The aim is to find, among 10 films that contain phosphorus, a crystal whose work function comes to 4.765 eV within 0.060 eV. The work function of one candidate at a time is calculated with r2SCAN in the unnamed plane-wave code.

Values of the mean nearest-neighbour distance for all candidates, taken from earlier calculations, appear in the following table.

```
candidate         crystal structure                    film  mean nearest-neighbour distance (Å)
ZnP2(010)                    Pna2_1                  10.2 Å                                2.227
In4Sb2AsP(11-20)                  –  8 Å, As at the surface                                2.752
AlIn2SbP2(100)                 I4mm                   5.6 Å                                2.529
Ba2Sr2P2O(100)               I4/mmm                   7.2 Å                                2.763
La5As4P(100)                   Immm                   6.5 Å                                3.011
WP(001)                        Pnma                  12.5 Å                                2.450
MgCu4P2(001)                      –  9 Å, Mg at the surface                                2.308
WP2(100)                       C2/m                  11.1 Å                                2.411
RuP3(001)                       P-1                  10.9 Å                                2.216
NbP(110)                     I4_1md                   5.9 Å                                2.462
```

Since earlier results for films that contain phosphorus show that those with a larger mean nearest-neighbour distance mostly have a smaller work function, the mean nearest-neighbour distance served as a guide in choosing the next candidate. The search starts with MgCu4P2(001), whose work function comes out at 4.896 eV. Being above the target, this calls for a larger mean nearest-neighbour distance. The next candidate is therefore WP2(100), whose mean nearest-neighbour distance of 2.411 Å leads to 4.769 eV. The target is met by WP2(100), with 4.769 eV. This took two runs in all.